Using PBE calculations in VASP, one crystal at a time, we look among 11 vanadium-doped crystals for a maximum gap near the Fermi level of 1.77 eV, within 0.08 eV.

For each candidate, the distance to the site's neighbours has been calculated before, and we gather these values in the table below.

| candidate | crystal structure | defect | mean distance to neighbours (Å) |
|---|---|---|---|
| BaSrTi2O6 | Imm2 | V-doped, cell of 40 atoms | 1.9767 |
| TaSbO5 | Amm2 | V-doped, cell of 28 atoms | 1.9438 |
| HfTiO4 | P2_12_12 | V-doped, cell of 24 atoms | 1.9779 |
| HgWTeO6 | P-42_1m | V-doped, cell of 36 atoms | 1.8348 |
| BaZrO3 | cubic perovskite | V-doped, cell of 40 atoms | 2.0115 |
| ZrPtSi | half-Heusler | V-doped, cell of 24 atoms | 2.5462 |
| MgCdTe2 | R3m | V-doped, cell of 28 atoms | 2.7398 |
| Ge2SiN4 | I-42d | V-doped, cell of 28 atoms | 1.8694 |
| SnSiO4 | P2 | V-doped, cell of 36 atoms | 1.7675 |
| Ti2Pt2SiGe | R3m | V-doped, −0.8% biaxial strain in the (0001) plane, cell of 24 atoms | 2.7972 |
| Li2TiWO6 | R3 | V-doped, cell of 40 atoms | 1.9325 |

Earlier results for vanadium-doped crystals show that distance to the site's neighbours and maximum gap near the Fermi level mostly move in opposite directions, so that a larger distance to the site's neighbours tends to go with a smaller value of maximum gap near the Fermi level. We use this to guide the choice among the candidates.

1. First we calculate V-doped SnSiO4 and obtain a maximum gap near the Fermi level of 2.78 eV.
2. We are above the target and therefore move to a larger distance to the site's neighbours. For V-doped ZrPtSi, at 2.5462 Å, we find 0.73 eV.
3. Since the result is too low, we choose V-doped HfTiO4, whose distance to the site's neighbours of 1.9779 Å is smaller. The calculation gives 1.58 eV.
4. The straight line through the two latest results meets the target at a distance to the site's neighbours of about 1.8509 Å. Among the remaining crystals V-doped HgWTeO6, with 1.8348 Å, is closest, and its result is 1.81 eV.

The result meets the condition, so this is the crystal sought, found after four runs.